To find a longitudinal speed of sound of 5.019 km/s, within 0.060 km/s, among 15 crystals that contain zinc, I ran PET-OMat-S calculations in UPET 0.3.1 for one candidate after another.

For guidance, the table gives the known mean atomic mass of every candidate.

```
candidate            mean atomic mass (u)
MgZnCd2Se4 (Imm2)                      79
ZnCd5Se3S3 (P3m1)                      80
ZnCr4Ga (P4/nmm)                       57
MgZnSe2 (P3m1)                         62
ZnBeCd3Te4Se (C222)                   100
ScZnAu (Cmcm)                         102
MgZn2Se2S (P-3m1)                      58
ZnNi2Pb (Heusler)                      97
La2Zn2CoNi7 (P-6m2)                    73
MgZn2HgS4 (P3m1)                       60
MgZnCd2Te2S2 (P1)                      79
ZnCuS4 (P2_1/c)                        43
Cs6ZnSe4 (P6_3mc)                     107
NbZn2Ni9 (P4/mmm)                      63
Mg3ZnSe4 (Pm-3m)                       57
```

Among crystals that contain zinc, a higher mean atomic mass has generally gone together with a lower longitudinal speed of sound in earlier results. The selection here is guided accordingly. The first candidate is MgZnCd2Te2S2, with a calculated longitudinal speed of sound of 3.865 km/s. The value is too low. Moving to a lower mean atomic mass, the next candidate was Mg3ZnSe4, with 57 u, and it gave 4.902 km/s. That is too low, so the next candidate should have a lower mean atomic mass: ZnCuS4, at 43 u. It gave 4.985 km/s. This crystal is therefore the one that was sought.